At which biaxial strain in the (0001) plane does Sc2Al3In2N7 (R3m) reach a mean nearest-neighbour distance of 2.1831 Å, within 0.0030 Å? We settle this with SevenNet-0 calculations done in SevenNet 0.13.0. The available settings are -3, -1.5, 0, +1.5 and +3 %, and any answer must come from this list.

Our first calculation was done at 0 %. It gives 2.1662 Å.

Our current value was too low. Physics helps here: stretching a crystal usually moves its atoms apart. That fixes the side of the next setting, +1.5 %, and the run there gave 2.1839 Å.

That meets the target of 2.1831 Å within the tolerance, which ends the search after two runs.